### Search among crystals of space group R3m for a target band gap

This report covers a search among 11 crystals of space group R3m for a band gap of 3.61 eV within 0.20 eV. Each candidate is calculated separately with GLLB-SC in GPAW. Structures used here come from an earlier relaxation with PBEsol. Values of mean atomic mass, available for all candidates, are given in the following table.

```
candidate	mean atomic mass (u)
PbTiO3	60.61
Mg4CdTe5	84.76
ZnHgS2	82.52
B2CS	16.42
SrZrO3	45.37
Mg2PI	51.62
Na2Li2SeO	25.81
AlInAsP	61.92
CdPbSeS	107.66
Ga2AsP	61.34
Sc2O3	27.58
```

For crystals of space group R3m, earlier results link a higher mean atomic mass to a mostly smaller band gap. The next candidate is chosen on that basis.

Run 1: SrZrO3, 6.60 eV. Too high. Moving to a higher mean atomic mass, Mg4CdTe5 (84.76 u) is calculated and yields 2.97 eV. A straight line through the last two results puts the target at a mean atomic mass of about 77.82 u. Of the remaining candidates, ZnHgS2 (82.52 u) is nearest. It gives 1.30 eV. ZnHgS2 deviates from the expected trend: its value moved away from the target. Mean atomic mass alone does not determine the outcome. Continuing. Since the result is below target, PbTiO3 is chosen for its lower mean atomic mass of 60.61 u. It gives 3.60 eV. The search ends here with this crystal. Total: four runs.